At which pressure does the density of CuH4C5SN3 (P2_1) come to 2.47 g/cm³, within 0.02 g/cm³? I tried to answer this with r2SCAN+rVV10 calculations in VASP 6.6.1. Only the following settings could be computed: 0, 2, 4 and 6 GPa.

I began with 0 GPa, which gives 2.15 g/cm³.

So far the value was too low. It is well established that pressure raises the density, so the next setting to try was 4 GPa, and it gave 2.46 g/cm³. This falls within the tolerance, and I stopped there.